Pressure needed to reach a target density in Mo (bcc)

We look for the pressure at which the density of Mo (bcc) equals 10.11 g/cm³, allowing a tolerance of 0.01 g/cm³. The answer comes from calculations with PBE in CP2K 2026.2. Keep in mind that runs exist only for 0, 2.5, 5 and 7.5 GPa, so the answer must be one of these settings.

We begin at 0 GPa, where the calculation gives 10.01 g/cm³. The value so far is too low. Since pressure raises the density, the next setting to try is 2.5 GPa, which gives 10.11 g/cm³. That result is close enough to the target of 10.11 g/cm³, and no further runs are needed.